The aim is to find the share of Sc replaced by Al at which Sc5InN6 (C2/m) has a volume per atom of 9.635 Å³, within 0.100 Å³. Method: r2SCAN in VASP. The available settings are 0, 40, 60, 80 and 100 %, and no others can be run.

The first run, at 40 %, gives 10.677 Å³. That is too high, and one run does not show which way to go. A second run at 60 % gives 10.290 Å³. By a straight line through the last two points, the target lies at about 94 %. 100 % is the nearest setting and gives 9.059 Å³. The last two results, joined by a straight line, hit the target at about 81 %. A run at 80 %, the nearest setting, gives 9.614 Å³. This is within the tolerance of the target, so the search ends.